Target: density of BN (wurtzite) equal to 3.39 g/cm³ ± 0.01 g/cm³, varying the biaxial strain in the (0001) plane. Method: PBE, run in CP2K 2026.2. Runs can be performed at -0.75, 0, +0.75 and +1.5 %, and at no other setting.

Starting at 0 %, the result is 3.44 g/cm³. The current result is too high, and stretching a crystal usually lowers its density. The search therefore moves to +1.5 %. Result: 3.35 g/cm³. Assuming a straight line through the last two results, the target lies near +0.83 %. The run is made at the closest available setting, +0.75 %, and gives 3.39 g/cm³. This meets the target: at +0.75 % the value is 3.39 g/cm³.

Every run from the preceding description appears in the table below, in sequence.

```
strain (%)  density (g/cm³)
0                      3.44
1.5                    3.35
0.75                   3.39
```